Using SevenNet-0 in SevenNet, we searched for the strain along [100] under uniaxial stress giving a transverse strain of -0.197 % for Cu5PdSn2 (Pm), to within 0.040 %. The search was limited to the settings for which runs were possible, namely -1, -0.5, +0.5 and +1 %.

At -1 %, the first result was 0.398 %. The value was too high. Since a crystal that is stretched in one direction usually shrinks across it, the next run used -0.5 %, which gave 0.187 %. From a straight line through the last two points, the target lay at about +0.41 %. The run at +0.5 %, the nearest setting, gave -0.218 %. That result lay close enough to the target of -0.197 %, so no further runs were made.